This section asks which biaxial strain in the (001) plane gives Ba2TaSnO6 (P4/mmm) a density of 7.308 g/cm³, within 0.020 g/cm³. Each run is a PBEsol calculation in VASP 6.6.1. The calculations are limited to a fixed set of settings, namely 0, +1.2, +2.4 and +3.6 %.

Our first run is at +2.4 % and gives 7.422 g/cm³. So far the value is too high. Since stretching a crystal usually lowers its density, the next run moves to the side that this points to, with +3.6 %, and gives 7.297 g/cm³. That is within the tolerance, so the search stops here. Interpolated between the runs, the exact target of 7.308 g/cm³ falls at approximately +3.49 %.